Calculations with PET-MAD-S 1.6 in UPET 0.3.1 are used to find the biaxial strain in the (001) plane at which the volume per atom of CdSnSb2 (I-42d) matches 35.13 Å³, with a tolerance of 0.04 Å³. Runs were possible at -1.5, -0.75, 0, +0.75 and +1.5 % only, and the discussion below is confined to these settings.

A first run is made at 0 %, yielding 34.89 Å³. At +0.75 %, the calculation gives 35.12 Å³. This setting was selected because the preceding value was too low and because stretching a crystal usually gives it more volume. The deviation from the target is within the tolerance. The search is accordingly complete after two runs.